We determine the strain along [100] under uniaxial stress at which the uniaxial stress of SiGe (Cm) reaches 2.5 GPa within 0.5 GPa, using PBEsol calculations in GPAW. Calculations are available only at the following settings: -3, -1.5, +1.5 and +3 %.

At −3 %, the initial calculation yields −4.9 GPa.
The current value is too low. Since more stretching needs more tensile stress, the next run uses +1.5 % and gives 2.3 GPa.
This agrees with the target within the tolerance. The search ends after two runs.